**Biaxial strain in the (001) plane as a control on the band gap of ZnO2 (Pa-3)**

The aim here is to find the biaxial strain in the (001) plane at which ZnO2 (Pa-3) attains a band gap of 2.14 eV, to within 0.01 eV. The band gap is computed with AM05 in SIESTA. It should be kept in mind that the calculations were restricted to 0, +1, +2 and +3 %.

We begin at 0 %, where the calculation yields 2.29 eV. With the extreme setting already giving too high a value, the search can only proceed in one direction. The next run therefore uses +2 %, and the value it gives is 2.18 eV. Fitting a straight line to the last two results gives an estimate of about +2.7 %. The nearest available choice is +3 %, where the calculation returns 2.14 eV. That result is close enough to the target, so no further runs are needed. In total the search took three runs.